The task is to find, among 11 crystals that contain magnesium, a crystal with an effective electron mass of 0.218 mₑ, to within 0.008 mₑ, calculating one candidate at a time with PBEsol in VASP 6.6.1. The earlier calculations give us the band gap of every candidate, as the table shows:

| candidate | band gap (eV) |
|---|---|
| MgCd5Se3S3 (Pm) | 0.921 |
| Mg7ZnTeSeS6 (Cm) | 1.502 |
| Mg3Hf4SnO12 (Im-3) | 3.958 |
| Mg2CdO3 (Immm) | 1.685 |
| Mg3ZnSe4 (P-43m) | 2.081 |
| MgZnCd2Se4 (Imm2) | 0.956 |
| Mg3ZnSeS3 (Pmm2) | 2.525 |
| Cs2Mg2I3Cl3 (Pm) | 3.720 |
| Mg3HgTe2SeS (P3m1) | 0.506 |
| Mg2Zn2CdS5 (R3m) | 1.706 |
| Mg2AlAgSe4 (I-42m) | 1.737 |

Among earlier results for crystals that contain magnesium, those with a larger band gap mostly have a larger effective electron mass, so that is what guides the choice here. The first candidate is Mg3ZnSe4, with an effective electron mass of 0.163 mₑ. We're below the target, so we pick Mg3ZnSeS3, whose band gap of 2.525 eV is larger. That gives 0.217 mₑ. So this is the crystal we were looking for.